**Dependence of the density of LiGeBO4 (I-4) on pressure**

The question addressed is at which pressure the density of LiGeBO4 (I-4) comes to 3.756 g/cm³, within 0.010 g/cm³. It is answered with PBEsol calculations in VASP 6.6.1. Calculations can be carried out at 0, 1.5, 3 and 6 GPa and at no other settings.

The search is started at 0 GPa, where 3.649 g/cm³ is obtained. Because pressure raises the density, and the value so far is too low, the search was moved to 1.5 GPa. A value of 3.706 g/cm³ was found.

From a straight line through the two most recent results, the target is expected near 2.8 GPa. At 3 GPa, the closest available setting, 3.761 g/cm³ is obtained. With this, 3.756 g/cm³ is reached within the tolerance, and no further setting is tried.

All runs are reported below in the sequence in which they were performed.

| pressure (GPa) | density (g/cm³) |
|---|---|
| 0 | 3.649 |
| 1.5 | 3.706 |
| 3 | 3.761 |